Among 13 films with (11-20) faces, is there one whose ionisation energy comes to 6.1 eV, within 0.1 eV? The ionisation energy of each candidate is worked out in turn, using PBEsol in Quantum ESPRESSO.

Earlier calculations already give the band gap of each candidate, as the table below shows.

```
candidate          crystal structure                   film  band gap (eV)
Ga3In2As4P(11-20)                R3m                  4.1 Å           1.57
Si3Ge(11-20)                    P3m1        5.8 Å, H-capped           2.08
YScAlN3(11-20)                  P3m1                  9.5 Å           0.91
Cd5TeSeS3(11-20)                 R3m                  8.5 Å           1.37
Ca2BrCl3(11-20)                P-6m2                  9.4 Å           4.14
Hf2AgN3(11-20)                  R-3m                  9.8 Å           1.70
BaSrI2F2(11-20)                 R-3m                  8.5 Å           3.30
In5Sb3As2(11-20)                 R3m                  9.0 Å           0.76
SrCdF4(11-20)                   R-3m                  7.9 Å           4.01
Li2In2S3O(11-20)                   –  8 Å, O at the surface           2.40
AlGaInN3(11-20)                 P3m1                  6.5 Å           1.17
CdPb3S4(11-20)                  R-3m                  6.1 Å           0.35
AlInCO(11-20)                   P3m1                  3.4 Å           0.47
```

For films with (11-20) faces, past results indicate that the band gap and the ionisation energy tend to rise together. A larger band gap therefore points to a higher ionisation energy, which informs the next choice. First up is AlInCO(11-20): its ionisation energy comes out at 5.1 eV. To bring the value up, the next choice has a larger band gap: Si3Ge(11-20), at 2.08 eV, giving 5.1 eV. Since the value is below the target, a crystal with a larger band gap comes next. BaSrI2F2(11-20), whose band gap is 3.30 eV, yields 5.7 eV. A straight line through the last two points suggests a band gap near 4.11 eV. Of those left, Ca2BrCl3(11-20) (4.14 eV) comes closest, and yields 6.1 eV. This crystal is the one the search set out to find.